Target distance to the site's neighbours of RbVCl3 (P6_3/mmc): scan over share of Cl replaced by S

Calculations with PET-OMat-S in UPET were used to find the share of Cl replaced by S giving RbVCl3 (P6_3/mmc) a distance to the site's neighbours of 2.3447 Å, within 0.0050 Å. The set of settings was fixed in advance at 0, 5.56, 8.33 and 16.67 %, so runs could be made at these values only.

The first run, at 5.56 %, gave 2.3575 Å. Too high so far. One run alone could not show the direction, and a second was made at 16.67 %, with 2.3332 Å.

A straight line through the last two runs reached the target at about 11.4 %. The nearest setting available, 8.33 %, gave 2.3457 Å. With this the target was reached within the tolerance. The search took three runs in total.